### Picking from crystals of space group P4mm that contain oxygen by band gap

Which of these 10 crystals of space group P4mm that contain oxygen reaches a band gap of 0.8 eV within 0.1 eV? Running them in turn with vdW-DF-cx in SIESTA. Below is the formation energy for every candidate, taken from earlier calculations.

| candidate | formation energy (eV/atom) |
|---|---|
| ZnSn3O4 | -1.4013 |
| GePbO2 | -1.2480 |
| MgGeO2 | -1.7550 |
| CuSn3O4 | -1.2201 |
| MgPbO2 | -1.7462 |
| HfPbO3 | -2.7662 |
| ZrTiPb2O6 | -2.6471 |
| CuSnO2 | -0.8988 |
| GeSnO2 | -1.2796 |
| MgSn3O4 | -1.6988 |

Earlier results on crystals of space group P4mm that contain oxygen: as the formation energy rises, the band gap mostly falls. A higher formation energy usually means a smaller band gap. This guides which candidate to try. Began with HfPbO3, which gives 2.3 eV. The value is too high. With a higher formation energy of -1.6988 eV/atom, MgSn3O4 is next and gives 1.0 eV. From the last two results, a straight line points to a formation energy of about -1.5346 eV/atom. Ran ZnSn3O4 (-1.4013 eV/atom): 0.8 eV. This crystal is the one we wanted. Search done after three runs.